## Finding a crystal with a wanted substitution energy among point defects in crystals that contain tantalum

There are 10 point defects in crystals that contain tantalum to choose from, and the one wanted has a substitution energy of 0.8 eV, to within 0.2 eV. Its substitution energy is found by calculations with SevenNet-0 in SevenNet 0.13.0, done for one candidate after another.

The change in volume per atom of each candidate is already known from earlier calculations and is listed in the table below.

```
candidate,crystal structure,defect,change in volume (%)
TaNbCN,Amm2,"Bi-doped, cell of 24 atoms",4.6
TaNbP2,P-6m2,"Hf-doped, cell of 36 atoms",0.7
TaNb3C4,Pm-3m,"Zr-doped, cell of 32 atoms",1.0
TaWN2,Pmm2,"Hf-doped, cell of 32 atoms",0.3
TiTaAl6,Cmmm,"Sn-doped, cell of 32 atoms",1.7
YTaO4,P2/c,"Sr-doped, cell of 24 atoms",5.3
TaMoN2,P-3m1,"Mn-doped, cell of 36 atoms",0.1
TaAs,I4_1md,"Ge-doped, cell of 36 atoms",0.0
HfTaAlC,P-3m1,"O-doped, cell of 32 atoms",-0.2
Li2TaNbO6,R3,"N-doped, cell of 40 atoms",1.0
```

Previous results for point defects in crystals that contain tantalum indicate that the substitution energy is mostly higher where the change in volume per atom is larger. This relation guided the search.

1. For the first candidate, Zr-doped TaNb3C4, the calculated substitution energy is -0.7 eV.
2. The value is too low. The next choice is therefore Sn-doped TiTaAl6, which has a larger change in volume per atom of 1.7 %, and its result is 0.8 eV.

This matches the target of 0.8 eV within the tolerance, so the search among the crystals ends here.